I search 10 crystals that contain nitrogen for a formation energy of -1.14 eV/atom ± 0.06 eV/atom, calculating one candidate after another with PBEsol in VASP 6.6.1.

I start from the volumes per atom of the candidates, which earlier calculations provide:

```
candidate    structure  volume per atom (Å³)
GaIn5N6             R3                14.730
YN           NiAs type                14.630
TiW2N3          I4/mmm                 9.846
Al2In4As3N3       Pmm2                19.117
CaBe2N2          P-3m1                 9.026
AlGa3SbPN2          Cm                17.253
Y3Ga4N7           C2/m                11.860
Al3In3Sb5N          Pm                27.417
YSc6InN8          C2/m                11.788
Zr4NbCrN6        P-3m1                10.970
```

Among crystals that contain nitrogen, a larger volume per atom has mostly gone with a higher formation energy in earlier results. This guides which candidate I try next.

The first candidate is GaIn5N6, and its formation energy comes out as -0.11 eV/atom. Above the target, so the next candidate should have a smaller volume per atom. CaBe2N2, at 9.026 Å³, gives -1.15 eV/atom. This crystal fits the requirement. Search complete.